Identification of a crystal with a given longitudinal speed of sound among crystals that contain selenium

The question is which of 13 crystals that contain selenium has a longitudinal speed of sound of 5.12 km/s, within 0.09 km/s. The longitudinal speed of sound is calculated for one candidate at a time with Stillinger-Weber in LAMMPS 22 Jul 2025.

The mean nearest-neighbour distance of each candidate is known from earlier calculations and is listed in the following table.

```
candidate            mean nearest-neighbour distance (Å)
Zn4CdTeSe4 (R3m)                                  2.4997
Cd5Te4Se (I-4)                                    2.7193
Zn4TeSeS2 (I-42m)                                 2.4247
ZnCd2HgSe4 (P3m1)                                 2.5527
Zn3HgSeS3 (R3m)                                   2.3968
Hg5Te4Se (I-4m2)                                  2.7531
Zn4Cd6Te3SeS6 (P1)                                2.4775
Zn3CdSeS3 (R3m)                                   2.3961
Zn2Cd3Hg3Se8 (Cmm2)                               2.5370
Hg5Se2S3 (I-4m2)                                  2.5674
Hg2TeSe (P3m1)                                    2.6772
Cd2Hg2Se3S (Pm)                                   2.5828
CdHgTeSe (R3m)                                    2.6735
```

In earlier results for crystals that contain selenium, the mean nearest-neighbour distance and the longitudinal speed of sound mostly move in opposite directions, a larger mean nearest-neighbour distance corresponding to a lower longitudinal speed of sound. This trend directs the search. Starting with Zn3CdSeS3, one obtains 5.35 km/s. The result exceeds the target. The next candidate is therefore Zn4TeSeS2, whose mean nearest-neighbour distance is larger at 2.4247 Å. Its result is 5.14 km/s. This is the crystal that was looked for, and the search stops here.